The goal was to identify which of 15 crystals that contain calcium has a formation energy of -0.811 eV/atom to within 0.100 eV/atom. For this purpose, the formation energy was calculated with MACE-MPA-0 in MACE, one candidate after another.

The following table gives, for each candidate, the mean nearest-neighbour distance known from earlier calculations.

<table>
<tr><th>candidate</th><th>structure</th><th>mean nearest-neighbour distance (Å)</th></tr>
<tr><td>Ca2TiRuO6</td><td>Pmm2</td><td>2.032</td></tr>
<tr><td>CaLaMg4</td><td>F-43m</td><td>3.288</td></tr>
<tr><td>CaZnCd2O4</td><td>Cm</td><td>2.098</td></tr>
<tr><td>CaCd3C4O12</td><td>P-1</td><td>1.505</td></tr>
<tr><td>CaPbSb4O12</td><td>P-31m</td><td>2.075</td></tr>
<tr><td>Ca3MgO4</td><td>Pmmm</td><td>2.307</td></tr>
<tr><td>SrCaHf2O6</td><td>Amm2</td><td>2.127</td></tr>
<tr><td>CaCuTeO</td><td>Cmcm</td><td>2.275</td></tr>
<tr><td>Ca2Pb2BiSbS</td><td>I4mm</td><td>2.894</td></tr>
<tr><td>Ca6AuSiN2</td><td>Fm-3m</td><td>2.615</td></tr>
<tr><td>CaPt5</td><td>P6/mmm</td><td>2.771</td></tr>
<tr><td>BaCaYTaO6</td><td>F-43m</td><td>2.220</td></tr>
<tr><td>CaMg4Sc</td><td>F-43m</td><td>3.182</td></tr>
<tr><td>Ca2Zn2CdO5</td><td>R3m</td><td>2.101</td></tr>
<tr><td>CaAlCd</td><td>P-62m</td><td>2.973</td></tr>
</table>

Since earlier results for crystals that contain calcium show that a higher formation energy is mostly found where the mean nearest-neighbour distance is larger, the search was directed accordingly.

For the first candidate, Ca2TiRuO6, we obtain a formation energy of -2.536 eV/atom.

This is below the target, so we turned to a crystal with a larger mean nearest-neighbour distance, namely CaPt5 (2.771 Å), which gives -0.532 eV/atom.

A straight line through the last two results puts the target at a mean nearest-neighbour distance of about 2.668 Å. Of those left, Ca6AuSiN2 comes nearest (2.615 Å), and it gives -0.750 eV/atom.

This candidate is accordingly the crystal in question, which brought the search to an end.